**Which pressure gives Ba2ZrSnO6 (P4/mmm) the wanted minimum direct gap**

PBE calculations in CP2K are used to find at which pressure the minimum direct gap of Ba2ZrSnO6 (P4/mmm) equals 3.4 eV, within 0.1 eV. The accessible settings are limited to 0, 3, 6 and 12 GPa, and no intermediate values can be run.

A first run at 0 GPa yields 3.1 eV. With the first run at the end of the available range and its result too low, all remaining candidates lie on one side. 6 GPa is tried next and gives 3.6 eV. From a linear estimate through the last two runs, the target lies near 3.6 GPa. The run at 3 GPa, the closest available, gives 3.4 eV. Here the result falls within the tolerance, which concludes the search.